Identifying a crystal with a specified mean nearest-neighbour distance among crystals of three elements

This section reports on a search among 12 crystals of three elements for one with a mean nearest-neighbour distance of 2.5938 Å, with a tolerance of 0.0300 Å. Each candidate is calculated in turn with WC in SIESTA. The known values of mean atomic mass for the candidates are collected in the table below.

| candidate | mean atomic mass (u) |
|---|---|
| AlNiCu3 (Cm) | 55.3 |
| Hf6CN5 (P-3m1) | 96.1 |
| ZrZnCu2 (Heusler) | 70.9 |
| HfZnCu2 (Heusler) | 92.7 |
| Zr5Hf3Si8 (Pm) | 76.0 |
| CaGa2C2 (P2/m) | 40.7 |
| CuAgI2 (P-4m2) | 106.3 |
| ScHfSi (P6_3/mmc) | 83.8 |
| AgBiS2 (R-3m) | 95.2 |
| ZnSiTe3 (R3c) | 95.3 |
| ZrSi5C6 (P3m1) | 25.3 |
| AgNbO3 (C2/m) | 49.8 |

For crystals of three elements, a higher mean atomic mass has mostly been accompanied by a larger mean nearest-neighbour distance in earlier results. This relation is used to direct the search.

The first candidate is ZrSi5C6, whose mean nearest-neighbour distance comes out as 1.9238 Å.

Since the value falls short of the target, the next candidate was chosen with a higher mean atomic mass. This is Zr5Hf3Si8, at 76.0 u, and the result was 2.5870 Å.

As this agrees with the target of 2.5938 Å, the crystal in question is the one sought, found after two runs.